# Matching an electron affinity specification within films that contain oxygen

Using GPAW with PBEsol+D3(BJ), 15 films that contain oxygen are screened one at a time for an electron affinity of 2.6 eV, within 0.2 eV. The crystal structures had been relaxed with PBE before these calculations. For each candidate, the band gap is already known from earlier calculations:

```
candidate,crystal structure,film,band gap (eV)
Ga2O3(0001),R-3c,9.1 Å,2.54
SiGeO4(100),Cmmm,9.2 Å,2.13
Si2SO3(100),–,"8 Å, S at the surface",0.59
ZnO(110),zinc blende,9.8 Å,1.09
Li2AlGaO4(010),C2/m,7.2 Å,2.55
GeO2(100),rutile,11.2 Å,1.72
Mg2ZnSnO4(001),–,"9 Å, Sn at the surface",1.85
Al2CO(010),Ima2,7.8 Å,0.48
SnO2(100),Pbcn,9.6 Å,1.02
MgZnO2(001),–,"9 Å, Zn at the surface",1.27
CaO(001),rock salt,19.4 Å,3.06
In2O3(0001),R-3c,4.9 Å,1.14
Rb2SnO2(100),P2_12_12_1,11.8 Å,1.92
SnSiO4(010),Cmmm,9.8 Å,1.20
MgO(100),P4_2/mnm,13.9 Å,2.91
```

As earlier results for films that contain oxygen show, a larger band gap usually means a smaller electron affinity. Candidates are chosen with this in mind.

Starting with Rb2SnO2(100) gives an electron affinity of 0.9 eV.

Next, In2O3(0001), picked for its smaller band gap of 1.14 eV because the last value was too low. It returns 4.6 eV.

From the last two results, a linear estimate calls for a band gap of roughly 1.56 eV. Next is GeO2(100), with 1.72 eV, returning 6.6 eV.

GeO2(100) goes against the rule of thumb, showing that band gap does not fully determine the result. Further candidates follow. Next, Mg2ZnSnO4(001), picked for its larger band gap of 1.85 eV because the last value was too high. It returns 2.8 eV.

That matches the target of 2.6 eV, and the search ends after four runs.